Using r2SCAN+D3(BJ) in the unnamed code, the mean nearest-neighbour distance is calculated for one candidate after another, in order to find which of 13 crystals that contain gallium reaches 2.3701 Å within 0.0300 Å. The mean atomic mass is known for every candidate and is given in the following table.

```
candidate   structure  mean atomic mass (u)
AlGaAg2O4        R-3m                  47.1
GaIn3Se3S          Pm                  85.4
GaAlN2           R-3m                  31.2
AgGaS2          I-42d                  60.4
GaInO3         Cmc2_1                  46.5
ScGa2N3            Cm                  37.7
AlGa2InO6          Cm                  37.7
GaInSb2          P3m1                 107.0
GaGeTe3         P-31m                 105.0
Ba6GaN5      P6_3/mcm                  80.3
Al2GaAg3O6       C2/m                  45.3
GaInN2         Pmc2_1                  53.1
Ga4In2SeS5         Cm                  62.3
```

The choice is guided by earlier results for crystals that contain gallium: where the mean atomic mass is higher, the mean nearest-neighbour distance is mostly larger as well.

The first crystal calculated is GaInN2, with a result of 1.9942 Å.

The result lies below the target. The next choice is therefore GaIn3Se3S, whose mean atomic mass of 85.4 u is higher. Its result is 2.5213 Å.

The last two results suggest, by a linear estimate, a mean atomic mass of about 76.1 u. Ba6GaN5 is closest among those left, at 80.3 u. It yields 2.4582 Å.

The value is too high. Taking Ga4In2SeS5 next, whose mean atomic mass is 62.3 u and thus lower, gives 2.3887 Å.

This crystal therefore satisfies the condition, and the search ends after four runs.